Which of 14 crystals that contain nitrogen has a transverse speed of sound of 3.356 km/s, within 0.100 km/s? To answer this, the transverse speed of sound is calculated with PET-OMat-S in UPET for one candidate after another.

Each candidate's mean atomic mass is already available and is shown in the table below.

\begin{tabular}{lrr}
\hline
candidate & structure & mean atomic mass (u) \\
\hline
WMoN2 & P-3m1 & 77.0 \\
HfTiCr2N4 & P2/m & 48.3 \\
Ta3NbN2 & P3m1 & 110.6 \\
Al2GaAsN2 & P3m1 & 37.8 \\
Al3Ga3In2N8 & Pm & 39.5 \\
VCrMo4N6 & P3m1 & 47.6 \\
Ta4Cr3RuN4 & I4mm & 86.4 \\
Zr2HfSn3N8 & C2/m & 59.2 \\
Ta2CrWN2 & P4mm & 104.3 \\
Hf8C5N & C222 & 107.3 \\
In5As4N & I-4m2 & 88.8 \\
ScAl5N6 & R3 & 22.0 \\
FeCoN2 & P-4m2 & 35.7 \\
RuMoN2 & R-3m & 56.3 \\
\hline
\end{tabular}

For crystals that contain nitrogen, earlier results indicate that the transverse speed of sound is mostly lower where the mean atomic mass is higher. The choice of candidates follows this trend.

First, Hf8C5N is calculated, giving 3.129 km/s.

That is too low. A candidate with a lower mean atomic mass is needed, so Ta2CrWN2 (104.3 u) comes next and gives 3.324 km/s.

This is the crystal the search was looking for.